This search looks among 8 crystals that contain barium for one with a formation energy of -0.758 eV/atom, within 0.090 eV/atom. Candidates are calculated one by one with LDA in GPAW. For each candidate, earlier calculations provide the mean nearest-neighbour distance. These values are given in the table.

| candidate | structure | mean nearest-neighbour distance (Å) |
|---|---|---|
| Cs4Ba3Na5 | Amm2 | 3.959 |
| BaSr2Co3O6 | C2 | 2.005 |
| BaSnS2 | P2_1/c | 2.666 |
| Ba2PI | R-3m | 3.257 |
| Ba4HfSnO8 | C2/m | 2.212 |
| Ba2AgAuSb2 | P-6m2 | 2.999 |
| Ba2ZrTiO6 | Amm2 | 2.109 |
| Ba2TaAsO6 | Fm-3m | 2.171 |

We choose candidates using a trend in earlier results for crystals that contain barium. In these, the formation energy is mostly higher when the mean nearest-neighbour distance is larger.

For Ba2TaAsO6, the first candidate, the calculated formation energy is -2.825 eV/atom.

This is too low, so the next candidate has a larger mean nearest-neighbour distance: Ba2PI, with 3.257 Å. It gives -1.598 eV/atom.

Since the value is too low, we move to a larger mean nearest-neighbour distance. The candidate is Cs4Ba3Na5 (3.959 Å), which gives 0.091 eV/atom.

This search closes without a result. The target is -0.758 eV/atom. The results so far place the wanted mean nearest-neighbour distance between 3.257 Å and 3.959 Å. No untried candidate has a value there. The best result was -1.598 eV/atom, for Ba2PI.